## The thickness of a film with (10-10) faces at which AlN (wurtzite) reaches a target electron affinity

At which thickness of a film with (10-10) faces does the electron affinity of AlN (wurtzite) reach 3.182 eV, within 0.009 eV? PBE calculations in ABINIT answer this. Only 5.4, 8.1, 10.8 and 13.5 Å are available as settings for the runs.

A first run at 13.5 Å returns 2.997 eV. We start at the end of the available settings, and the value comes out too low. The remaining settings all lie on one side, so we take 10.8 Å next and find 3.058 eV. Still short of the target, we step further to 8.1 Å, which returns 3.145 eV. The last step went the right way but not far enough, so we go on to 5.4 Å. It gives 3.178 eV. With this run the target 3.182 eV is met within the tolerance. The search is complete after four runs.